# Finding a wanted maximum zone-centre phonon frequency without LO shift among crystals of space group P-6m2 that contain tungsten

Which of 10 crystals of space group P-6m2 that contain tungsten has a maximum zone-centre phonon frequency without LO shift of 315 cm⁻¹, within 20 cm⁻¹? Each candidate is calculated in turn. The calculations use PBEsol in the unnamed code. For all candidates, the mean atomic mass is known in advance. The values follow.

| candidate | mean atomic mass (u) |
|---|---|
| NbAlW | 101 |
| ZrAlWC | 79 |
| TaWSi2 | 105 |
| HfTiWC | 106 |
| W2MoN3 | 84 |
| TiWSi2 | 72 |
| TaCo6W | 90 |
| W3Mo2N5 | 81 |
| TiW2CN2 | 76 |
| Pt3Ru3W2 | 157 |

The candidates are crystals of space group P-6m2 that contain tungsten. For such crystals of space group P-6m2 that contain tungsten, earlier results link a higher mean atomic mass with a lower maximum zone-centre phonon frequency without LO shift in most cases. The choice relies on this link.

A first calculation for NbAlW gives 261 cm⁻¹. That is too low. The next candidate has a lower mean atomic mass. It is TaCo6W, with a mean atomic mass of 90 u. It gives 313 cm⁻¹. This is the crystal sought. The search is complete.